Target: a longitudinal speed of sound of 7.6 km/s, within 0.2 km/s, among 9 crystals that contain magnesium. Each candidate is calculated in turn with PBEsol in VASP. The mean atomic mass of each candidate is already known:

| candidate | structure | mean atomic mass (u) |
|---|---|---|
| Mg4TeS3 | P3m1 | 40.1 |
| Mg2ZnCdTe4 | P-4m2 | 92.1 |
| Mg3CdTe2Se2 | Pmmm | 74.8 |
| SrMg2Sb2 | P-3m1 | 76.0 |
| MgSnN2 | R-3m | 42.8 |
| MgCN2 | R-3m | 16.1 |
| LiMgAs | half-Heusler | 35.4 |
| Cs3MgCl5 | I4/mcm | 66.7 |
| Mg2TeSe | R-3m | 63.8 |

In crystals that contain magnesium, earlier results link a higher mean atomic mass mostly to a lower longitudinal speed of sound. This trend guides which candidate comes next.

The first candidate is Mg4TeS3, with a longitudinal speed of sound of 5.1 km/s. The result is too low. Next is MgCN2, whose mean atomic mass is lower (16.1 u), giving 7.5 km/s. This lies within tolerance, so this crystal is the one sought.